# Setting the volume per atom of VNi2 (Immm) by adjusting the strain along [100] under uniaxial stress

This section determines the strain along [100] under uniaxial stress for which VNi2 (Immm) attains a volume per atom of 11.012 Å³, to within 0.007 Å³, using r2SCAN calculations in the unnamed code. It should be kept in mind that the runs are restricted to the settings -2, -1, 0, +1 and +2 %.

The first calculation, at +2 %, gives 11.165 Å³.

Stretching a crystal usually gives it more volume, as is known from physics. With the current value too high, this fixes the side on which the next setting lies, and 0 % was therefore run. Its result was 11.100 Å³.

A straight line through the last two results reaches the target at about −2.7 %. The nearest available setting is −2 %, which gives 11.016 Å³.

This result lies close enough to the target, so no further runs are needed.